**Solution: choosing the biaxial strain in the (0001) plane that gives ScAu2BiO4 (P-3m1) its wanted band gap**

For ScAu2BiO4 (P-3m1), find the biaxial strain in the (0001) plane at which the band gap comes to 1.17 eV within 0.01 eV. Each run is a calculation with PBEsol in Quantum ESPRESSO. At settings other than -1.5, -0.75, 0, +0.75 and +1.5 %, no runs are possible.

Run one is made at 0 % and gives 1.10 eV. That is too low, and one run alone does not show which way to go, so a second run is made at +0.75 %. It gives 1.04 eV.

Drawing a straight line through the last two results puts the target at about -0.87 %, so -0.75 % is run next and gives 1.15 eV. The value moved toward the target without reaching it. Going further, to -1.5 %, gives 1.17 eV. Since this lies within the tolerance of the target value, no further runs are needed.